Search among single layers that contain selenium for a set ionisation energy

Which of these 11 single layers that contain selenium has an ionisation energy of 5.39 eV, within 0.08 eV? We calculate the ionisation energy one candidate at a time, using HSE06@PBE in GPAW 26.7.0. All geometries come from a prior relaxation with LDA.

Band gap for each candidate, known from earlier calculations:

```
candidate,band gap (eV)
Sn8TeSe4S3,1.08
PtSnSe4,1.50
WMo3Se2S6,2.39
BiSbSe3,0.99
SnSeS,1.59
MoSe2,2.07
Sb2Se3,1.30
HfSeS,1.42
GaInSeS,2.36
Sn8Te3Se4S,0.78
SnSe,0.97
```

For single layers that contain selenium, earlier results show a trend: those with a larger band gap mostly have a higher ionisation energy. The search uses this.

Start: Sn8TeSe4S3, with an ionisation energy of 4.22 eV.

Below target. Next candidate: SnSeS, whose band gap is larger at 1.59 eV. Result: 6.57 eV.

A straight line through the last two results puts the target at a band gap of about 1.33 eV. Of those left, Sb2Se3 comes nearest (1.30 eV). It gives 5.37 eV.

The target was 5.39 eV. This crystal meets it, so the search stops.